This entry records a search among 10 crystals of space group Cmc2_1 for one with an effective hole mass of 2.137 mₑ, to within 0.100 mₑ. Candidates are calculated one after another using PBE in CP2K 2026.2. The geometries were not relaxed in these calculations but taken from an earlier relaxation with PBEsol. The band gap of each candidate is known from earlier calculations and is listed below.

| candidate | band gap (eV) |
|---|---|
| Si2As2O | 1.1 |
| K2S3 | 1.3 |
| TaNb2N5 | 0.9 |
| Ga2InN3 | 1.0 |
| GeSb2O5 | 2.2 |
| Cs2VAgO4 | 2.8 |
| Cs2S3 | 1.4 |
| Rb2S3 | 1.3 |
| Ta2NbN5 | 1.0 |
| RbYCdAs2 | 0.8 |

Previous results for crystals of space group Cmc2_1 point to a common tendency, namely that a larger band gap mostly accompanies a larger effective hole mass. This informs the choice. Starting with Si2As2O, the result was 0.613 mₑ. As the value is too low, the search moved to a larger band gap, choosing GeSb2O5 (2.2 eV). The calculation gave 2.177 mₑ. The result matches the target of 2.137 mₑ, so this is the crystal that was looked for. The search took two runs.